**Lattice parameter a of CrReS6 (P4/m) as a function of pressure**

Which pressure gives CrReS6 (P4/m) a lattice parameter a of 5.6711 Å, within 0.0100 Å? This is found by calculation, with PET-OMAD-S in UPET. Runs are possible only at 0, 5, 10 and 20 GPa.

The search begins at 5 GPa, which gives 5.7343 Å. So far the result is too high. It is known that pressure usually shortens the lattice parameters. The search therefore moves to 10 GPa, which gives 5.6705 Å. This is close enough, and the search ends.